Screening crystals of two elements for a target effective hole mass

The question is which of 15 crystals of two elements has an effective hole mass of 0.705 mₑ, within 0.070 mₑ. The effective hole mass is calculated with GLLB-SC in GPAW 26.7.0, one candidate after the other. The crystal structures were relaxed with r2SCAN before these calculations. Earlier calculations give the band gap of every candidate. The values are listed below.

```
candidate	structure	band gap (eV)
PbTe	rock salt	1.5
GaP	zinc blende	2.5
K3Bi	Fm-3m	1.9
Ga3Ru	P4_2/mnm	0.6
SrS2	I4/mmm	3.1
RbBr	rock salt	8.4
BeTe	zinc blende	3.2
MgSe	rock salt	3.9
PbSe	rock salt	1.0
OsSb2	Pnnm	0.4
CdP2	I4_122	1.1
SiSn	zinc blende	1.0
Hf3N4	Fd-3m	2.4
CaO2	I4/mmm	5.4
Cu2O	Pn-3m	1.1
```

Among crystals of two elements, a larger band gap mostly goes with a larger effective hole mass. Earlier results show this, and the search uses it.

1. The first candidate is SiSn. Its effective hole mass comes out as 0.114 mₑ.
2. Too low. We pick a candidate with a larger band gap, SrS2 (3.1 eV). The result is 1.069 mₑ.
3. A linear estimate from the last two results gives a band gap of about 2.3 eV. The closest remaining candidate is Hf3N4, at 2.4 eV. The result is 0.704 mₑ.

This is the one that was looked for. The search stops after three runs.